A uniaxial stress of 3.9 GPa, within 0.4 GPa, was sought for Mg3Al2N4 (C2/c) by varying the strain along [001] under uniaxial stress. All runs were performed with PBE in GPAW 26.7.0. Only the values -3, -1.5, +1.5 and +3 % can be sampled in the calculations.

The search was begun at +1.5 %, where 2.0 GPa was obtained. Because more stretching needs more tensile stress, a value that is too low indicates on which side the next setting should lie. Accordingly, +3 % was tried, with a result of 4.1 GPa.

This lies within the tolerance, and the search was ended after two runs. Between the runs, exactly 3.9 GPa is reached by interpolation at about +2.86 %.